# Locating a desired Young's modulus among crystals of three elements

Calculations with PET-MAD-S 1.6 in UPET, performed for one candidate at a time, were used to find which of 12 crystals of three elements has a Young's modulus of 408 GPa, within 10 GPa. The volume per atom of each candidate, known from earlier calculations, is listed in the following table.

| candidate | structure | volume per atom (Å³) |
|---|---|---|
| Al4AsP3 | P-4m2 | 21.10 |
| Si2Sn3C3 | Pm | 16.84 |
| Ga3BiN4 | Pm | 13.28 |
| InB5N6 | Cm | 7.86 |
| Hg6Se5S | P3m1 | 29.19 |
| Mg10AlTl | C2 | 22.09 |
| Zr2HfN3 | P-3m1 | 12.00 |
| TaNb6N7 | R-3m | 10.83 |
| Hf4CdPt | C2/m | 20.30 |
| Al2SeS | Pmn2_1 | 24.67 |
| TiNb2C3 | P-3m1 | 10.93 |
| MgCuHg | Imma | 17.74 |

Among crystals of three elements, a larger volume per atom has mostly gone with a lower Young's modulus in earlier results. The search was guided by this relation.

We began with Ga3BiN4, whose Young's modulus comes out as 90 GPa. The result falls short of the target. Moving to a smaller volume per atom, we calculated InB5N6 (7.86 Å³) and obtained 414 GPa. This crystal is therefore the one sought, and the search ended after two runs.